## Finding the biaxial strain in the (001) plane that gives LiAgGeS3 (P2_1) a target minimum direct gap

At which biaxial strain in the (001) plane does the minimum direct gap of LiAgGeS3 (P2_1) reach 1.484 eV, within 0.008 eV? I answer this with PBE calculations in VASP 6.6.1. I could only run the calculations at -1, 0, +1 and +2 %.

I start at 0 %, which gives 1.599 eV. Too high so far. Since a single run does not fix the direction, I run at +1 % as well and get 1.545 eV.

From a straight line through the last two points, the target should lie at about +2.1 %. The closest setting I can use is +2 %, and it gives 1.486 eV. That is close enough to the target of 1.484 eV, and the search ends here.